## Tuning the uniaxial stress of Si4PbC7 (P-6) through the strain along [1-100] under uniaxial stress

Which strain along [1-100] under uniaxial stress brings the uniaxial stress of Si4PbC7 (P-6) to 7.066 GPa, give or take 0.700 GPa? Runs with PBE+D3(BJ) in GPAW settle it. The available runs cover -1.5, -0.75, +0.75 and +1.5 % and nothing in between.

At -1.5 %, the first calculation yields -7.185 GPa. So far the result is too low, and more stretching needs more tensile stress. That points the search toward +0.75 %, where the value becomes 3.438 GPa. Treating the change between the last two runs as linear, we expect the target near +1.52 %. The run at +1.5 %, the nearest available, gives 6.750 GPa. This lies close enough to the target to end the search.